## Ga2BP3 (Cc): matching a target formation energy through the share of P replaced by Sb

Our goal was a formation energy of -0.220 eV/atom, within 0.040 eV/atom, for Ga2BP3 (Cc). The question was which share of P replaced by Sb gave this, and we found out by calculation with LDA in the unnamed plane-wave code. We restricted ourselves to 0, 33.3, 50, 83.3 and 100 %, because no calculations could be carried out at any other setting.

Our first run was at 50 %. It gave -0.032 eV/atom. Too high. One run did not tell us the direction, so we made a second one at 0 % and got -0.327 eV/atom. Using a linear estimate from the last two runs, we expected the target at about 18 %. The run at 33.3 %, the nearest available setting, gave -0.125 eV/atom. The search ended without a setting that worked. The target of -0.220 eV/atom lay between the results for 0 % and 33.3 %, which were neighbours among the available settings, but neither result was within the tolerance. The closer one was 33.3 %, with -0.125 eV/atom. A straight line between the two results reached the target at about 18 %.

To review the procedure, the table below shows every run in the order in which it was performed.

\begin{tabular}{lr}
\hline
share replaced (\%) & formation energy (eV/atom) \\
\hline
50 & -0.032 \\
0 & -0.327 \\
33.3 & -0.125 \\
\hline
\end{tabular}